The objective is an isotopically pure lattice thermal conductivity at 300 K of 17.51 W/(m K) for MoTe2 (P6_3/mmc), to within 0.04 W/(m K), by adjusting the biaxial strain in the (0001) plane. Each run is a rev-vdW-DF2 calculation in VASP. Only the following settings can be evaluated: -3, -2, -1 and 0 %.

The search begins at 0 %, which gives 16.93 W/(m K). The first run used the setting at one end of the available range, and its result was too low. Only settings on one side therefore remain, and the next run uses -1 %. It gives 17.18 W/(m K). Drawing a straight line through the two most recent results gives an estimate of about -2.3 %. At -2 %, the nearest setting available, the value is 17.48 W/(m K). The result agrees with the target of 17.51 W/(m K) within the tolerance, so no further runs are needed.